Films with (100) faces: selection by electron affinity

The 8 films with (100) faces considered here are calculated one at a time with vdW-DF-C09 in SIESTA, until one gives an electron affinity of 4.4 eV within 0.1 eV. The crystal structures had previously been relaxed with PBE.

The following table gives, for each candidate, the band gap as found in earlier calculations.

| candidate | crystal structure | film | band gap (eV) |
|---|---|---|---|
| BaSrHf2O6(100) | I-42m | 11.7 Å | 3.67 |
| Si2GeC(100) | Pmn2_1 | 12.4 Å | 0.23 |
| Cs2S3(100) | Cmc2_1 | 3.9 Å | 1.64 |
| TiWO5(100) | Pmn2_1 | 9.5 Å | 1.08 |
| ScInO3(100) | C2/m | 11.6 Å | 1.89 |
| Sr2ZrTiO6(100) | I4/m | 5.7 Å | 3.54 |
| ZrHfO4(100) | I-4m2 | 4.0 Å | 4.36 |
| Ge3Sn2(100) | C2/m | 12.5 Å, H-capped | 0.18 |

The choice is guided by earlier results for films with (100) faces, in which a larger band gap is mostly accompanied by a smaller electron affinity.

Starting with Cs2S3(100), one obtains 2.1 eV. The value lies below the target, so Ge3Sn2(100), whose band gap of 0.18 eV is smaller, is calculated next, giving 4.3 eV. The result falls within the tolerance of the target, so this is the crystal being sought.